### Finding the pressure that gives WS2 (P6_3/mmc) a chosen electronic permittivity

Let's find the pressure at which the electronic permittivity of WS2 (P6_3/mmc) hits 12.289, within 0.030. We use VASP 6.6.1 with PBE+D3(BJ) for each run. The settings we can run are 0, 1, 2 and 3 GPa, and those are the only ones available to us.

A first run at 0 GPa gives 11.607. Since the first run sat at one end of the range and its value was already too low, there is only one direction left to go. So we move to 1 GPa, which gives 11.861. If we draw a straight line through the last two points, it hits the target near 2.7 GPa. So we run at 3 GPa, the closest available setting, and get 12.278. That is within the tolerance of the target, so the search ends here.